The uniaxial stress of GeSn (Pmma) should come to 0.6 GPa, within 0.1 GPa. I searched for the strain along [100] under uniaxial stress that does this, using PBEsol in VASP. Keep in mind that the settings are limited to -1.6, -0.8, +0.8 and +1.6 %.

I started at -1.6 %. That gave -1.0 GPa. The value is too low. From physics, more stretching needs more tensile stress. So the next run uses -0.8 %. The result is -0.5 GPa. A straight line through the last two runs reaches the target at about +0.96 %. The nearest available setting is +0.8 %. It gave 0.6 GPa. This lies within the tolerance of the target. The search took three runs.